Finding a crystal with a chosen effective hole mass among crystals of four elements

We have 11 crystals of four elements, and we want to find one with an effective hole mass of 2.3 mₑ, within 0.1 mₑ. The effective hole mass is calculated with r2SCAN in the unnamed code, one candidate at a time. Before we begin, it helps to look at the band gap of each candidate. The values come from earlier calculations and are shown below.

```
candidate   structure  band gap (eV)
Zn2Sn2As3P         C2           0.53
Zr2WMoO10          Cm           1.22
ZnCdHgS3         Imm2           1.05
Li2NbSbO6         R-3           3.43
Hf2SiGeO8       I-4m2           5.69
AlB3As2P2        Fmm2           0.89
Mg2ZnCdO4        Pmm2           1.96
Si3Ge4SnC8       Fmm2           1.89
ZrTiPb2O6        Amm2           2.66
SrPtTeO6         P312           2.72
Ga3SbAsP         Imm2           0.68
```

Earlier results for crystals of four elements show that those with a larger band gap mostly have a larger effective hole mass as well. We can use this to guide our choice among the candidates.

We begin the search with Zr2WMoO10. The result is 1.9 mₑ. Too low. So the next pick has a larger band gap. Si3Ge4SnC8, with 1.89 eV, gives 0.4 mₑ. Against our expectation, Si3Ge4SnC8 lands further from the target. This reminds us that the band gap is not the whole story. We carry on with the search. Since the value is too low, a crystal with a larger band gap is chosen next. This is Li2NbSbO6, with 3.43 eV, and it gives 2.2 mₑ. This lies close enough to 2.3 mₑ, so the search ends with this crystal after three runs.